Which of these 12 crystals of space group Im-3m has a shear modulus of 71.72 GPa, within 3.00 GPa? We find out by running PET-OMat-S in UPET 0.3.1 on one candidate at a time.

From earlier calculations we already have the volume per atom of each candidate, and we put them in a table.

```
candidate  volume per atom (Å³)
LiMg4B3N6                10.605
Hf4Ni7Ge6                14.482
Mn3Fe5                   11.176
Al3GaCo4                 11.671
NiAu4                    19.450
LiMg3Ag4                 18.031
Mg7Pd3                   20.317
NaLi7                    22.104
Ti4Pd7Ge6                15.998
Al4Ni3Ru                 12.444
Al4RhIr3                 13.650
V3Mo5                    14.828
```

Among crystals of space group Im-3m, a larger volume per atom mostly goes with a lower shear modulus, judging by earlier results. That guides our choice here.

1. We begin with Mn3Fe5 and get 82.76 GPa.
2. Too high. We move to a larger volume per atom and take Al3GaCo4, whose volume per atom is 11.671 Å³. It gives 90.58 GPa.
3. That goes against the rule of thumb: Al3GaCo4 takes us away from the target. Clearly volume per atom isn't the whole story, so we continue. Since we're above the target, we try Al4RhIr3, with its larger volume per atom of 13.650 Å³. It gives 100.30 GPa.
4. The rule of thumb fails for Al4RhIr3, whose result moves away from the target. We note that volume per atom isn't all that counts and keep going. Since we're above the target, we try LiMg3Ag4, with its larger volume per atom of 18.031 Å³. It gives 22.09 GPa.
5. Fitting a straight line to the last two results, we land at a volume per atom of roughly 15.251 Å³. Among those left, V3Mo5 is closest with 14.828 Å³, and it gives 71.65 GPa.

This crystal fits 71.72 GPa, and the search ends here after five runs.